The aim was to identify the biaxial strain in the (0001) plane at which SrMgSe2 (R-3m) has a mean nearest-neighbour distance of 2.855 Å, within 0.002 Å. To this end, PET-MAD-S 1.6 calculations were carried out with UPET. The available settings are restricted to -2.25, -1.5, -0.75 and 0 %.

At 0 %, a value of 2.877 Å was obtained. The value obtained so far was too high. Since stretching a crystal usually moves its atoms apart, the search moved to -1.5 %, which gave 2.856 Å. This is within the tolerance, and the search was therefore ended.